# The band gap of BaSn2PbO6 (P4/mmm) as a function of strain along [001] under uniaxial stress

Calculations with r2SCAN in VASP 6.6.1 are used to answer one question: at which strain along [001] under uniaxial stress does BaSn2PbO6 (P4/mmm) reach a band gap of 1.81 eV, within 0.01 eV? Runs can only be made at -0.5, 0, +0.5 and +1 %.

The search begins at 0 %, and this run gives 1.90 eV. We are above the target so far. To learn which way to go, we calculate at −0.5 % as well, which gives 1.94 eV. Drawing a straight line through the last two results, we expect the target near +1.12 %. We run at +1 %, the closest setting available, and obtain 1.82 eV. We are now within the tolerance, and the search is complete.